Which of the sheets that contain antimony has the ionisation energy we are after

The question was which of 8 sheets that contain antimony has an ionisation energy of 5.01 eV, within 0.04 eV. I calculated the ionisation energy one candidate at a time with LDA in SIESTA.

From calculations done before, the band gap of each candidate is as follows:

```
candidate,form,band gap (eV)
SnSb2Te4,single layer,0.7
BiSbI6,single layer,2.3
BaSb2Te4,single layer,0.9
BiSbTe2Se,2 layers,0.4
BiSbTeSe2,single layer,0.9
NaSbTeSe,single layer,0.3
Sb2Te3,3 layers,0.3
Sb4Te5Se,2 layers,0.3
```

Among sheets that contain antimony, a larger band gap has mostly gone with a higher ionisation energy in earlier results. That steered which candidate I picked next.

First up was BiSbI6, with a result of 6.33 eV. That is too high, so the next candidate needed a smaller band gap: SnSb2Te4, with 0.7 eV. It gave 5.02 eV. That puts it within the tolerance, so I stopped the search with this crystal.